**Finding the biaxial strain in the (110) plane that gives TaNbN (P4/nmm) a target density of states near the Fermi level**

I searched for the biaxial strain in the (110) plane that gives TaNbN (P4/nmm) a density of states near the Fermi level of 0.569 states/eV per atom, accepting a deviation of 0.006 states/eV per atom. All runs used PBE with CP2K 2026.2. These values refer to structures relaxed beforehand with PBEsol. Runs are possible at -2, -1, 0, +1 and +2 % and at no other settings.

At +2 %, the calculation gives 0.611 states/eV per atom. An extreme setting was used first, and the value it produced is too high. The remaining options are all on one side, so the next run is at 0 %, with the result 0.533 states/eV per atom.

A straight line through the last two runs reaches the target at about +0.9 %. The nearest available setting is +1 %, which gave 0.573 states/eV per atom. That is close enough to the target of 0.569 states/eV per atom, and the search concludes after three runs.